Selecting from elemental crystals by longitudinal speed of sound

Which of 9 elemental crystals has a longitudinal speed of sound of 6.1 km/s, within 0.2 km/s? We calculate the longitudinal speed of sound candidate by candidate with LDA in CP2K 2026.2. We take the mean nearest-neighbour distance of each candidate from earlier calculations and collect it in the table below.

<table>
<tr><th>candidate</th><th>structure</th><th>mean nearest-neighbour distance (Å)</th></tr>
<tr><td>As</td><td>bcc</td><td>2.8517</td></tr>
<tr><td>Ge</td><td>P6_3/mmc</td><td>2.4159</td></tr>
<tr><td>Ti</td><td>fcc</td><td>2.8351</td></tr>
<tr><td>Ni</td><td>fcc</td><td>2.4241</td></tr>
<tr><td>Te</td><td>Cmmm</td><td>3.1541</td></tr>
<tr><td>Ag</td><td>P6_3/mmc</td><td>2.8473</td></tr>
<tr><td>Si</td><td>Ia-3</td><td>2.3200</td></tr>
<tr><td>Si</td><td>I4/mmm</td><td>2.3201</td></tr>
<tr><td>C</td><td>diamond</td><td>1.5303</td></tr>
</table>

Among elemental crystals, a larger mean nearest-neighbour distance has mostly gone together with a lower longitudinal speed of sound in earlier results, and the search makes use of this. We start with Si (I4/mmm). The calculation gives 8.2 km/s. The result lies above the target. We move to a larger mean nearest-neighbour distance and choose Ni (2.4241 Å), which yields 6.5 km/s. To lower the result, we pick Ti, whose mean nearest-neighbour distance is larger at 2.8351 Å. The calculation gives 5.8 km/s. The search ends here without a match. The results so far and the search rule place the wanted mean nearest-neighbour distance between 2.4241 Å and 2.8351 Å, but none of the untried candidates falls in that range. The closest value comes from Ti, at 5.8 km/s.